For Mg4SiSnO8 (F-43m), we seek the share of Mg replaced by Cd at which the formation energy equals -1.94 eV/atom within 0.05 eV/atom, using SevenNet-0 calculations in SevenNet. For reference, the available settings are 0, 25, 50, 75 and 100 %, and no others.

The search starts at 100 %, with a result of -1.49 eV/atom. A value above the target at the outermost setting leaves settings on one side only. The next, 75 %, yields -1.72 eV/atom. A linear estimate from the last two runs puts the target near 51 %. The closest setting that can be used is 50 %, and it gives -1.96 eV/atom. With this, the target of -1.94 eV/atom is reached within the tolerance, and no further runs are needed.